For SiGeO4 (Pmn2_1), the effective hole mass should reach 1.405 mₑ, within 0.008 mₑ. The task is to find the biaxial strain in the (001) plane at which this happens. Each run is a PBE calculation in CP2K. A relaxation with PBEsol was done first. The calculations here use the resulting structures. Results can be computed for 0, +0.8, +1.6 and +2.4 %, but not for any other setting.

At 0 %, the first run gives 1.328 mₑ.

The first result, taken at the outermost setting, was under the target. The search can only move one way from there, so +0.8 % followed, giving 1.354 mₑ.

Following a straight line through the last two points, the target lies near +2.37 %. The next run is therefore at +2.4 %. It gives 1.479 mₑ.

I drew a straight line through the last two results. It meets the target at about +1.45 %. The nearest setting is +1.6 %, which gives 1.404 mₑ.

The target of 1.405 mₑ is met within the tolerance. The search took four runs.